# Matching a desired maximum zone-centre phonon frequency without LO shift across crystals that contain phosphorus

We seek, among 12 crystals that contain phosphorus, a crystal whose maximum zone-centre phonon frequency without LO shift equals 721.73 cm⁻¹ to within 10.00 cm⁻¹, calculating the maximum zone-centre phonon frequency without LO shift of each candidate in turn with UPET using PET-OMat-S.

For each of the candidates, the mean nearest-neighbour distance has already been calculated in earlier work, and these values are collected in the table below.

| candidate | structure | mean nearest-neighbour distance (Å) |
|---|---|---|
| SnP | rock salt | 2.799 |
| AlIn3P4 | Cm | 2.479 |
| NbCrW2P2 | P4mm | 2.536 |
| CeFeRuP2 | I-4m2 | 2.458 |
| AlGa2AuP4 | Pm | 2.378 |
| BaLa3P3S | P-6m2 | 2.951 |
| BaNi2AsP | I4mm | 2.500 |
| Sn3P2N2 | P2_1/m | 2.206 |
| In4SbAsP2 | Amm2 | 2.642 |
| In3BP4 | P-43m | 2.244 |
| Al4In2P5N | Cm | 2.269 |
| AlGeP | P3m1 | 2.394 |

The choice of candidates was guided by earlier results for crystals that contain phosphorus, in which a larger mean nearest-neighbour distance is mostly accompanied by a lower maximum zone-centre phonon frequency without LO shift.

Calculated first, Al4In2P5N has a maximum zone-centre phonon frequency without LO shift of 510.46 cm⁻¹. Since the target is undershot, the next candidate is Sn3P2N2, whose mean nearest-neighbour distance is smaller at 2.206 Å, and it returns 718.76 cm⁻¹. This value matches the target of 721.73 cm⁻¹ within the tolerance, so this crystal is the one sought.